### Exercise: adjusting the pressure to set the mean nearest-neighbour distance of PaBa2YO6 (Fm-3m)

For PaBa2YO6 (Fm-3m), which pressure gives a mean nearest-neighbour distance of 2.355 Å, to within 0.002 Å? Calculations with r2SCAN, run in the unnamed plane-wave code, will tell us. The set of available settings is limited to 0, 2.5, 5 and 10 GPa.

The first run, at 10 GPa, gives 2.316 Å. The value so far is too low. Since pressure usually brings the atoms closer together, the next setting should be 5 GPa, which gives 2.338 Å. A straight line through the last two runs reaches the target at about 1.1 GPa. The nearest available setting is 0 GPa, which gives 2.362 Å. A linear estimate from the last two runs puts the target at about 1.5 GPa. The nearest setting we can use is 2.5 GPa, giving 2.350 Å. Between 0 GPa and 2.5 GPa the result passes through 2.355 Å, but neither setting gives a value within the tolerance. The nearer one is 2.5 GPa, with 2.350 Å. On a straight line between the two results, the target would sit at approximately 1.5 GPa.